This section determines, by PBEsol calculations in GPAW, the biaxial strain in its plane for which the film height of TaS2 (single layer) is 3.10 Å, within 0.01 Å. The setting can take only the values 0, +1, +2 and +4 %, and no others are available for calculation.

A first calculation at 0 % gives a value of 3.12 Å.

At the limit of the range the value obtained was higher than required. The search therefore moves inward to +1 %, for which the calculation gives 3.10 Å.

As this is within the tolerance of the target value, no further runs were made. The search required two runs.